For InN (wurtzite), we look for the biaxial strain in the (10-10) plane at which the maximum zone-centre phonon frequency without LO shift comes to 556.1 cm⁻¹, allowing 1.0 cm⁻¹ either way. We use PBE in CP2K for each calculation. The available settings are -3, -2, -1 and 0 %, and runs can only be done at these values.

For a start, we try 0 %, which gives 543.2 cm⁻¹.

Here is what we know so far: the first run used the end of the range, and its value is too low. The remaining settings all lie on one side of it. Trying -2 % next, we get 556.3 cm⁻¹.

This result is within the tolerance, and we are done after two runs.